The question is at which thickness of a film with (10-10) faces the ionisation energy of AlP (wurtzite) reaches 5.673 eV, within 0.003 eV. We answer it with PBE calculations in GPAW. We can only run the calculation at a fixed set of settings, namely 6.7, 10, 13.4 and 16.7 Å.

The first run, at 6.7 Å, gives 5.762 eV. So the opening run was at the edge of the range, and it gave too high a value. There is no room to go further out, which means every remaining candidate is on one side. We take 13.4 Å next and get 5.682 eV.

That went the right way without reaching the target. Going further, to 16.7 Å, gives 5.674 eV. Since this is within the tolerance of the target value, there is no need for another run.

The runs from the steps above are collected in the table below, in order.

```
thickness (Å),ionisation energy (eV)
6.7,5.762
13.4,5.682
16.7,5.674
```